Screening crystals that contain phosphorus for a chosen volume per atom

Among 13 crystals that contain phosphorus, I looked for one with a volume per atom of 21.5 Å³ (within 0.2 Å³), calculating the candidates one after another with GFN1-xTB in tblite. For all candidates the mean atomic mass is known in advance, as shown in the following table.

```
candidate     structure  mean atomic mass (u)
Al3As2P          P6_3mc                    44
Al4Ga2InAs6P         Cm                    60
AlP                R-3m                    29
Ga4SbAs2P3           Cm                    64
In2AsP               Pm                    84
Al6SbAsP4            Pm                    40
B5As2P3              C2                    30
AlGa2As2P          P3m1                    58
Ga3InAs2P2         Fmm2                    67
Al5SbP4             I-4                    38
In5As3P2           Imm2                    86
Al2Ga3As2P3        Imm2                    51
Ga4As3P            Amm2                    67
```

Since earlier results for crystals that contain phosphorus show that a higher mean atomic mass mostly comes with a larger volume per atom, that relation is used to decide which candidate to try. The search begins with B5As2P3, for which the volume per atom is 12.4 Å³. The value falls short, so the next choice is In2AsP, whose mean atomic mass of 84 u is higher. Its result is 27.2 Å³. A linear estimate from the last two results points to a mean atomic mass of roughly 63 u. The nearest remaining crystal is Ga4SbAs2P3 (64 u), and its result is 23.8 Å³. A straight line through the last two results puts the target at a mean atomic mass of about 50 u. Of the remaining candidates, Al2Ga3As2P3 comes closest at 51 u, and it gives 22.3 Å³. The last two results, joined by a straight line, suggest a mean atomic mass of about 44 u. That makes Al3As2P the next choice, with 44 u, and it returns 21.5 Å³. That matches the target of 21.5 Å³, and the search ends after five runs.